Screening crystals of space group P4mm by degree of spin polarisation near the Fermi level

Our aim is a crystal with a degree of spin polarisation near the Fermi level of 31.58 %, within 1.00 %, among 9 crystals of space group P4mm. We calculate candidates one after the other with LDA in SIESTA. A relaxation with PBEsol provides the crystal structures for these calculations.

Below, we list the mean atomic mass of each candidate, available before the search.

```
candidate    mean atomic mass (u)
CoNiCu3Pt                      84
CoNiPtRu3                     103
FeNi3Pt4                      127
ZnCo3Ni3Pd                     66
Co3NiCu5Pt                     75
Ni3PdPt4                      133
Mn5Co3NiPt                     71
Mg2Fe3Co3C2                    42
Co3Cu3Pt2                      95
```

For crystals of space group P4mm, earlier results show that the degree of spin polarisation near the Fermi level mostly falls as the mean atomic mass rises, with a higher mean atomic mass giving a lower degree of spin polarisation near the Fermi level. This steers the search.

1. First we calculate Co3Cu3Pt2 and obtain 52.32 %.
2. The last value lies above the target, so the next candidate needs a higher mean atomic mass. We choose FeNi3Pt4 (127 u), which gives 36.22 %.
3. Too high. We therefore turn to Ni3PdPt4, whose mean atomic mass is higher at 133 u, and obtain 31.94 %.

This crystal is the one the search looks for, so it ends here.